A search among crystals that contain magnesium for a chosen formation energy

The task here is to find, among 11 crystals that contain magnesium, a crystal whose formation energy is -1.977 eV/atom within 0.060 eV/atom. Each candidate is calculated in turn with LDA in CP2K 2026.2. For each candidate, the mean nearest-neighbour distance is already known from earlier calculations, and we list it below.

```
candidate   structure  mean nearest-neighbour distance (Å)
Mg2ZnCuO4        Pmmm                                 2.08
Mg4Te2SeS        Aem2                                 2.55
LaMgScO4         I4mm                                 1.96
Mg4TeS3          Amm2                                 2.48
MgZnCd2Te4         Cm                                 2.70
CsKMgSe2        P-4m2                                 2.96
MgPbTeSe          R3m                                 2.90
Mg3PbO4          I4mm                                 2.02
Mg2ZnHgO4      P4/mmm                                 2.22
MgGaInO4         Imma                                 2.02
MgHgS2            R3m                                 2.47
```

Earlier results for crystals that contain magnesium show that those with a larger mean nearest-neighbour distance mostly have a higher formation energy. We use this to guide the choice among the candidates.

The search opens with MgZnCd2Te4, which gives -0.479 eV/atom. To bring the value down, the next candidate is Mg3PbO4, with a smaller mean nearest-neighbour distance, namely 2.02 Å. Its result is -2.019 eV/atom. With this value inside the tolerance, the search is complete after two runs, and this crystal is the one sought.